Goal: the strain along [001] under uniaxial stress that brings the density of ZrO2 (P4_2/nmc) to 6.000 g/cm³, within 0.010 g/cm³. Each run is a calculation with PBEsol in VASP. The setup allows runs at -3, -1.5, 0, +1.5 and +3 %, with no settings in between or beyond these.

At 0 % the result is 6.145 g/cm³. So far the result is too high. It is known that stretching a crystal usually lowers its density. That points to +3 % as the next setting, and it gives 6.003 g/cm³. That is close enough to the target of 6.000 g/cm³, and the search stops after two runs.